Candidates: 11 crystals of space group Immm. Wanted: a volume per atom of 14.1 Å³, allowing 0.4 Å³. Each is calculated in turn with PBE in VASP 6.6.1. Before starting, the mean atomic mass of each crystal is available, as follows.

\begin{tabular}{lr}
\hline
candidate & mean atomic mass (u) \\
\hline
Pd3Pt2 & 141.88 \\
CoPt2Si6 & 68.62 \\
Er6CrGaCo & 131.58 \\
Nb2VN3 & 46.46 \\
HfFeGe2 & 94.90 \\
AlCu2Ag2 & 73.96 \\
Ti3Al4Fe4 & 43.17 \\
Sr2PbO3 & 71.74 \\
Sc2AlN3 & 26.49 \\
CuPb2O3 & 87.66 \\
AlIn5P6 & 65.58 \\
\hline
\end{tabular}

In earlier results for crystals of space group Immm, a larger volume per atom was mostly found together with a higher mean atomic mass. This steers the choice.

1. Began with CoPt2Si6 and got 15.1 Å³.
2. Result above target. Next candidate AlIn5P6, whose mean atomic mass of 65.58 u is lower. It gives 21.0 Å³.
3. The result for AlIn5P6 runs counter to the rule and away from the target, which shows the mean atomic mass is not all that matters. The search goes on. Since the last result is too high, tried Sc2AlN3 (a lower mean atomic mass, 26.49 u) and got 10.6 Å³.
4. The last two results, joined by a straight line, meet the target at a mean atomic mass of about 39.65 u. Of the remaining crystals, Ti3Al4Fe4 (43.17 u) is closest. It gives 14.1 Å³.

Match found: this is the crystal that was looked for. Search closed.